A search over the strain along [100] under uniaxial stress for a target volume per atom in Mg2SiGeN4 (Pc)

The aim is a volume per atom of 10.85 Å³ for Mg2SiGeN4 (Pc), within 0.01 Å³, by changing the strain along [100] under uniaxial stress. Each setting was calculated with LDA, using VASP. Keep in mind that we can only run the calculations at -2, -1, 0, +1 and +2 %, so the answer has to be one of those settings.

At 0 %, the starting point, the result is 10.96 Å³. The current result is too high, and stretching a crystal usually gives it more volume. Putting those two together, the next setting to try was -1 %. It gave 10.90 Å³. Drawing a straight line through the last two results puts the target at roughly -1.8 %. The closest setting I could use is -2 %, and it gives 10.84 Å³. That is within the tolerance, so the search stops here.

The table below collects all of these runs, in the sequence in which they were carried out.

\begin{tabular}{lr}
\hline
strain (\%) & volume per atom (Å³) \\
\hline
0 & 10.96 \\
-1 & 10.90 \\
-2 & 10.84 \\
\hline
\end{tabular}